Among 14 crystals of space group P4/mmm, I looked for one with a Young's modulus of 91 GPa (within 8 GPa), calculating candidates one by one with SevenNet-0 in SevenNet 0.13.0.

The mean nearest-neighbour distance of each candidate is known from earlier calculations and is listed below.

```
candidate  mean nearest-neighbour distance (Å)
Ba2NbSnO6                                2.253
MnPd                                     2.712
MnNi                                     2.525
BaSrGe2O6                                2.109
BaCaSn2O6                                2.221
FeNiPt2                                  2.660
BaSrRu2O6                                2.165
Ta4CoRu                                  2.578
Sr2NbSnO6                                2.222
LaTiAl2O6                                1.987
MgCoNi2C                                 2.050
Mg6InSn                                  3.171
LuGaIn2                                  3.170
MnFe3Ni12                                2.501
```

Earlier results for crystals of space group P4/mmm show that those with a larger mean nearest-neighbour distance mostly have a lower Young's modulus, and this is used to guide the choice of candidates. The first candidate is Sr2NbSnO6, with a calculated Young's modulus of 180 GPa. That is too high, so the next candidate should have a larger mean nearest-neighbour distance: MnPd, at 2.712 Å. It gave 63 GPa. Draw a straight line through the last two points. It reaches the target at a mean nearest-neighbour distance of roughly 2.595 Å. Ta4CoRu, at 2.578 Å, is the closest match left. It gives 43 GPa. The result for Ta4CoRu moved away from the target, against the rule of thumb, so the mean nearest-neighbour distance is evidently not all that counts. Since the result is below the target, I chose a crystal with a smaller mean nearest-neighbour distance, namely Ba2NbSnO6 (2.253 Å), which gave 178 GPa. A linear estimate from the last two results points to a mean nearest-neighbour distance near 2.462 Å. The closest remaining candidate is MnFe3Ni12, at 2.501 Å, which gives 154 GPa. Since the result is above the target, I chose a crystal with a larger mean nearest-neighbour distance, namely MnNi (2.525 Å), which gave 85 GPa. With this result, the crystal sought has been found, after six runs.